Searching point defects in crystals that contain tungsten for a target change in volume per atom

There are 9 point defects in crystals that contain tungsten to choose from. We want one with a change in volume per atom of -1.5 %, give or take 0.3 %. Each candidate is calculated in turn with PBE+D3(BJ) in GPAW 26.7.0.

The distance to the site's neighbours of every candidate is already known from earlier calculations. Here they are.

| candidate | crystal structure | defect | mean distance to neighbours (Å) |
|---|---|---|---|
| WMo3Se2S6 | P3m1 | 25% N | 2.047 |
| W2Mo2Se3S5 | Cm | In-doped, cell of 24 atoms | 2.571 |
| NbW3S8 | Pmm2 | Te-doped, cell of 24 atoms | 2.737 |
| WMo3S8 | Cm | 4.17% Cl | 2.485 |
| WSeS | P3m1 | As-doped, cell of 36 atoms | 2.545 |
| VWMo2S8 | Pmm2 | 12.5% As | 2.598 |
| WMoTe4 | P2_1/m | 12.5% P | 2.486 |
| NbWSe4 | P-6m2 | In-doped, cell of 24 atoms | 2.698 |
| W4SeS7 | Pm | 14.3% P | 2.424 |

Among point defects in crystals that contain tungsten, a larger distance to the site's neighbours mostly goes with a larger change in volume per atom, according to earlier results. The search uses this to pick the next candidate. The first candidate is WMo3Se2S6 with 25% N. Its change in volume per atom comes out at -3.1 %. That falls short. Next is W4SeS7 with 14.3% P, whose distance to the site's neighbours is larger at 2.424 Å. The calculation yields -1.5 %. So the search has found its crystal. It took two runs.